You want to know what biaxial strain in the (0001) plane brings the density of AlGaCu2O4 (P-3m1) to 5.79 g/cm³, give or take 0.01 g/cm³. I find out with LDA in CP2K. The available runs cover -0.8, 0, +0.8 and +1.6 %, with nothing in between.

At 0 %, the first run comes out at 5.87 g/cm³. At this point the result is too high, and stretching a crystal usually lowers its density. That points to +1.6 %, and the run there gives 5.72 g/cm³. From the last two runs, a linear estimate gives about +0.85 %. The nearest available setting is +0.8 %, and there I get 5.80 g/cm³. That is within the tolerance, and the search stops here.